Calculations with PBEsol, performed in the unnamed code, are used to locate the biaxial strain in the (100) plane at which Si (Cmcm) has a strain normal to the plane of -1.1 %, within 0.2 %. Within this study, a crystal can be computed at -3, -1.5, +1.5 and +3 % only.

An initial run is made at +1.5 %, and it gives -0.7 %. It is well established that a crystal that is stretched in a plane usually gets thinner across it. As the current result was too high, the setting +3 % was the sensible next choice, and it returned -1.2 %. The result falls within the tolerance, which concludes the search. For exactly -1.1 %, interpolation between the runs gives a setting of about +2.70 %.